One at a time, 12 crystals of space group P3m1 are calculated with SevenNet-0 in SevenNet until one gives an estimated Vickers hardness of 14.7 GPa within 0.5 GPa.

For each candidate, the volume per atom from earlier calculations is shown below.

```
candidate,volume per atom (Å³)
AlGa3In2P6,22.593
Al2GaN3,10.999
Ga3SbP2,23.297
Al2PN,14.900
Al4As3P,22.851
Al2AsP,22.153
Si5SnC6,11.480
AlGa2P3,20.871
AlGaInN3,12.758
AlGaB2N4,8.475
AlGa2SbAs2,25.538
AlGaInP3,22.608
```

Earlier results for crystals of space group P3m1 indicate that those with a larger volume per atom mostly have a lower estimated Vickers hardness, which is used to guide the search.

Starting with AlGaInP3 yields 4.4 GPa. Since the value is too low, Al2GaN3 is tried next, having a smaller volume per atom of 10.999 Å³. It yields 14.6 GPa. This crystal is the one sought, and the search ends after two runs.